Ge4TeSe2S (Pm): the shear strain between [100] and [010] required for a prescribed band gap

The aim was to find the shear strain between [100] and [010] that brings the band gap of Ge4TeSe2S (Pm) to 0.589 eV, within a tolerance of 0.004 eV, on the basis of rev-vdW-DF2 calculations carried out in VASP. Runs can be carried out only at 0, +1.12, +2.25 and +3.38 %, with no intermediate settings.

The first run, at +3.38 %, gives 0.544 eV. With the first run placed at one end of the range of settings and its result too low, all remaining candidates lie on a single side. Among them, +2.25 % comes next, and it gives 0.591 eV.

With this result inside the tolerance, the search stops, having taken two runs in total. Interpolation between the runs places the setting for exactly 0.589 eV at roughly +2.30 %.